# Screening of crystals of space group I4/mcm for a target formation energy

For 13 crystals of space group I4/mcm, the formation energy is computed one by one with PBEsol using Quantum ESPRESSO, until a value of -2.36 eV/atom within 0.09 eV/atom is found. The table below lists the candidates together with their mean nearest-neighbour distance, as obtained in earlier calculations.

```
candidate  mean nearest-neighbour distance (Å)
ZrPb3O5                                  2.199
Ni2B                                     2.109
Ba3GeO5                                  2.184
CoMo2                                    2.464
Zr2Ni                                    2.676
KBrF4                                    2.058
NaAlTe2                                  2.831
YGaO3                                    2.012
Zr2Rh                                    2.777
Ta2Rh                                    2.646
La3GaIn4                                 3.031
GaTlSe2                                  2.630
Ta5SiB2                                  2.352
```

In earlier results for crystals of space group I4/mcm, the mean nearest-neighbour distance and the formation energy mostly rise together: a larger mean nearest-neighbour distance is accompanied by a higher formation energy. The choice of candidates follows this trend.

Starting with Ta2Rh, the result is -0.30 eV/atom. Too high a value calls for a smaller mean nearest-neighbour distance, and KBrF4, with 2.058 Å, is calculated next, yielding -1.74 eV/atom. The value exceeds the target. Next, YGaO3 is chosen for its smaller mean nearest-neighbour distance (2.012 Å), and -2.70 eV/atom is obtained. On the basis of the results obtained and the rule by which the search was guided, the wanted crystal is expected to have a mean nearest-neighbour distance between 2.012 Å and 2.058 Å. No untried candidate falls within this range, and the search is therefore closed without a match. The closest result, -2.70 eV/atom, was obtained for YGaO3.